Among 14 crystals that contain nitrogen, the search looks for a minimum direct gap of 1.69 eV, within 0.10 eV. Each candidate is calculated in turn with RPBE in SIESTA. Known volume per atom of the candidates, from earlier calculations, is listed below.

```json
[
  {"candidate": "Y2ScInN4", "structure": "P2/m", "volume per atom (Å³)": 13.868},
  {"candidate": "AlIn3N4", "structure": "Pmm2", "volume per atom (Å³)": 15.017},
  {"candidate": "GaAlN2", "structure": "R3m", "volume per atom (Å³)": 11.440},
  {"candidate": "La3Sn2N3O4", "structure": "Immm", "volume per atom (Å³)": 15.550},
  {"candidate": "AlN", "structure": "wurtzite", "volume per atom (Å³)": 10.750},
  {"candidate": "ScAlN2", "structure": "R3m", "volume per atom (Å³)": 12.844},
  {"candidate": "GaN", "structure": "wurtzite", "volume per atom (Å³)": 12.180},
  {"candidate": "YN", "structure": "rock salt", "volume per atom (Å³)": 15.072},
  {"candidate": "Sc2InN3", "structure": "Immm", "volume per atom (Å³)": 12.345},
  {"candidate": "YGa3N4", "structure": "Pm", "volume per atom (Å³)": 13.755},
  {"candidate": "ScAlN2", "structure": "I4_1/amd", "volume per atom (Å³)": 10.302},
  {"candidate": "AlGaInN3", "structure": "Imm2", "volume per atom (Å³)": 10.814},
  {"candidate": "BN", "structure": "zinc blende", "volume per atom (Å³)": 6.022},
  {"candidate": "Ga3InN4", "structure": "Pm", "volume per atom (Å³)": 13.203}
]
```

Among crystals that contain nitrogen, a larger volume per atom has mostly gone with a smaller minimum direct gap in earlier results, and the choice follows this. YGa3N4 is run first and yields 1.38 eV. To bring the value up, Ga3InN4 follows, whose volume per atom of 13.203 Å³ is smaller. Result: 0.80 eV. Ga3InN4 goes the wrong way despite its volume per atom. Other factors count too, and the search continues. To bring the value up, GaN follows, whose volume per atom of 12.180 Å³ is smaller. Result: 1.67 eV. This is the crystal the search was for, and no further candidate is checked.